The question is which of 11 crystals of space group Pmm2 that contain oxygen has a band gap of 3.04 eV, within 0.10 eV. I calculated the band gap for one candidate at a time, with r2SCAN+rVV10 in VASP 6.6.1.

I looked up the mean nearest-neighbour distance for each candidate in earlier calculations. The table below lists them.

| candidate | mean nearest-neighbour distance (Å) |
|---|---|
| TlMo2BiO6 | 2.0995 |
| Cr2SeI2O | 2.4036 |
| Cr2SBr2O | 2.2841 |
| MgGe3Sn2O6 | 2.0381 |
| MgSn5O6 | 2.1304 |
| SiGe3O8 | 1.8316 |
| Sr2TaBiO6 | 2.0953 |
| Cr2SCl2O | 2.2288 |
| ScNbPb2O6 | 2.0413 |
| Ca2TaBiO6 | 2.0533 |
| WMo3O8 | 2.0279 |

Among crystals of space group Pmm2 that contain oxygen, a larger mean nearest-neighbour distance mostly goes with a smaller band gap. That is what earlier results show. It guided my choice here.

MgGe3Sn2O6 came first. Its band gap is 0.93 eV. This falls short. SiGe3O8 has a smaller mean nearest-neighbour distance, 1.8316 Å, so I tried it next. It gives 3.01 eV. That matches the target of 3.04 eV. The search ends with this crystal, after two runs.